**Finding a chosen shear modulus among crystals with the half-Heusler structure**

Here the question is which of 10 crystals with the half-Heusler structure gives a shear modulus of 83 GPa. A deviation of 1 GPa is allowed. The shear modulus is calculated candidate by candidate, using PET-OMAD-S in UPET 0.3.1. Each candidate's mean nearest-neighbour distance comes from an earlier calculation. The table gathers these values.

| candidate | mean nearest-neighbour distance (Å) |
|---|---|
| TiPtGe | 2.56 |
| LuPdSb | 2.79 |
| NaAlGe | 2.73 |
| LiAlSi | 2.55 |
| MgAuSn | 2.78 |
| LiMgSb | 2.86 |
| TiNiGe | 2.42 |
| NaLiSe | 2.79 |
| TiPdGe | 2.55 |
| LiMgP | 2.58 |

For crystals with the half-Heusler structure, earlier results link two properties. When the mean nearest-neighbour distance is larger, the shear modulus is mostly lower. The search follows this trend. The first candidate is LiMgSb. Its shear modulus comes out at 25 GPa. Too low. The next candidate needs a smaller mean nearest-neighbour distance. That is TiNiGe, at 2.42 Å. Its result is 83 GPa. This is the crystal we were looking for.